**A search over crystals of space group P-42_1m for a given formation energy**

Which of the 14 crystals of space group P-42_1m reaches a formation energy of −2.6290 eV/atom, within 0.1000 eV/atom? The candidates are calculated in turn with PBEsol, using Quantum ESPRESSO.

For all candidates, the mean atomic mass is known in advance:

| candidate | mean atomic mass (u) |
|---|---|
| RuPbO4 | 62.04 |
| Li2MnF6 | 20.31 |
| TiRuO4 | 35.49 |
| Au3Se2 | 149.77 |
| TaNbO4 | 56.31 |
| NaGe5 | 64.36 |
| TiVO4 | 27.13 |
| Sc2Si3N4O3 | 23.18 |
| Ta2PdO6 | 62.70 |
| NaPb5 | 176.50 |
| TaVO4 | 49.31 |
| WMoO4 | 57.30 |
| GeSnS4 | 53.26 |
| HfTiO4 | 48.39 |

Since earlier results for crystals of space group P-42_1m show that a higher mean atomic mass mostly comes with a higher formation energy, the candidates are chosen with this in mind. The first candidate is Au3Se2, and its formation energy comes out as 0.1545 eV/atom. The result exceeds the target. The next candidate therefore has a lower mean atomic mass: HfTiO4 (48.39 u), which gives −3.3536 eV/atom. A linear estimate from the last two results suggests a mean atomic mass of about 69.33 u. The closest remaining candidate is NaGe5, at 64.36 u, which yields 0.0079 eV/atom. From the last two results, a linear estimate places the target near a mean atomic mass of 51.83 u. GeSnS4, with 53.26 u, is the nearest candidate left and gives −0.1524 eV/atom. Since the value lies above the target, TaVO4 follows, with its lower mean atomic mass of 49.31 u. It yields −2.7090 eV/atom. The result falls within the tolerance, and the search among the crystals stops here after five runs.